Biaxial strain in the (001) plane required for a chosen volume per atom in Sn3PbTe2Se2 (I4/mmm)

At what biaxial strain in the (001) plane does the volume per atom of Sn3PbTe2Se2 (I4/mmm) reach 26.609 Å³, within 0.200 Å³? We answer this with LDA calculations in GPAW. We can carry out calculations at -3, -1.5, 0, +1.5 and +3 %, and at no other settings.

At +3 % the result is 29.992 Å³. At this stage the value is too high. Given that stretching a crystal usually gives it more volume, the next setting is 0 %, at 28.348 Å³. From the last two runs, a linear estimate gives roughly −3.2 %. The run at −3 %, the closest available, yields 26.737 Å³. That meets the tolerance, and the search finishes after three runs.